# Finding the pressure at which AlB3N4 (P-6m2) has the required band gap

At which pressure does the band gap of AlB3N4 (P-6m2) reach 2.272 eV, within 0.010 eV? This is answered with optB86b-vdW calculations in VASP. Calculations can be carried out only at the following settings: 0, 0.5, 1 and 1.5 GPa.

At 0 GPa, the first run gives 2.341 eV. With the first run at the end of the available range and its result too high, all remaining candidates lie on one side. 1 GPa is tried next and gives 2.200 eV. The last two runs, joined by a straight line, put the target near 0.49 GPa. 0.5 GPa is the closest available setting and gives 2.267 eV. That result lies within the tolerance, so the search stops here after three runs.